Using HSE06 in PySCF 2.15.1, the minimum direct gap of 14 crystals with the rock-salt structure is calculated one at a time until one comes to 5.821 eV, within 0.300 eV. Before these calculations, the structures had been relaxed with PBEsol. Below, each candidate is listed with its mean atomic mass, which was known beforehand.

| candidate | mean atomic mass (u) |
|---|---|
| BaS | 84.70 |
| KH | 20.05 |
| CsH | 66.96 |
| SrSe | 83.30 |
| SrTe | 107.61 |
| GeTe | 100.11 |
| LiI | 66.92 |
| RbF | 52.23 |
| CsCl | 84.18 |
| AlN | 20.49 |
| CdS | 72.23 |
| CaO | 28.04 |
| PbSe | 143.09 |
| RbH | 43.24 |

For crystals with the rock-salt structure, earlier results suggest that the mean atomic mass and the minimum direct gap mostly move in opposite directions: a higher mean atomic mass tends to mean a smaller minimum direct gap. I chose the candidates with this in mind.

The first calculation, for CdS, gave 2.797 eV.

That is too low, so the next candidate has a lower mean atomic mass: AlN, with 20.49 u. It gave 7.161 eV.

The linear estimate from the last two results is a mean atomic mass of about 36.38 u. The remaining candidate nearest to that is RbH, at 43.24 u, and it gave 3.586 eV.

A linear estimate from the last two results points to a mean atomic mass of about 29.02 u. I took CaO, the nearest of those left with 28.04 u, and got 5.663 eV.

That matches the target of 5.821 eV within the tolerance, so this is the crystal I was looking for. It took four runs to find it.